Among 15 crystals of four elements, we looked for one with a formation energy of -1.2329 eV/atom, within 0.1000 eV/atom. The formation energy was calculated with PBEsol in the unnamed code, candidate by candidate.

Earlier work had computed the volume per atom for all candidates. The values follow.

| candidate | volume per atom (Å³) |
|---|---|
| Nb2VCN2 (I4/mmm) | 10.1 |
| In3Ag3TeSe5 (Cm) | 22.4 |
| Ni4AgSn2Sb (I4/mmm) | 16.8 |
| Al2InB3Sb6 (Cm) | 24.0 |
| Sc4Zn2CuIr (R-3m) | 17.1 |
| Li3InCo2O6 (C2/m) | 8.9 |
| VW2Si4Ge2 (Cm) | 13.6 |
| Zn3CrAs2Cl2 (Cmm2) | 19.6 |
| SrHfAl2O6 (R32) | 10.1 |
| AlGaInP3 (Cm) | 21.9 |
| BaNa2CdSb2 (Pmc2_1) | 30.4 |
| GeBi2Te3Se (Imm2) | 31.7 |
| Ag2Sb2Te3S3 (Cm) | 27.5 |
| Sr2VMnO6 (P4/mmm) | 11.0 |
| Na2LiRh3O6 (C2/m) | 10.3 |

Earlier results for crystals of four elements showed a pattern. Those with a larger volume per atom mostly had a higher formation energy. This guided the choice.

AlGaInP3 was calculated first. The formation energy was -0.3756 eV/atom. Too high. The next candidate needed a smaller volume per atom. Ni4AgSn2Sb had 16.8 Å³ and gave 0.1810 eV/atom. Ni4AgSn2Sb did not follow the rule. Its result moved away from the target. Volume per atom alone did not decide the outcome. We continued. We are above the target. We therefore move to a smaller volume per atom. The candidate Li3InCo2O6 has 8.9 Å³ and gives -1.5648 eV/atom. We drew a straight line through the last two results. It reached the target at a volume per atom of about 10.4 Å³. The closest remaining candidate was Na2LiRh3O6 (10.3 Å³). It gave -1.1959 eV/atom. That result lay within the tolerance. This was the crystal looked for, found after four runs.